The question was at which pressure the volume per atom of AlGaIn2O6 (R3) comes to 10.216 Å³, within 0.030 Å³. We answered it with MACE-MPA-0+D3(BJ) calculations in MACE 0.3.16. Only the settings 0, 2.5, 5, 7.5 and 10 GPa can be computed.

At 0 GPa, the first calculation gave 10.778 Å³. So far the result is too high. It is known that pressure lowers the volume per atom. The search therefore moves to 5 GPa. There the value is 10.479 Å³. A linear estimate from the last two runs places the target near 9.4 GPa. We used the nearest available setting, 10 GPa, and obtained 10.212 Å³. This meets the tolerance. In total, the search required three runs.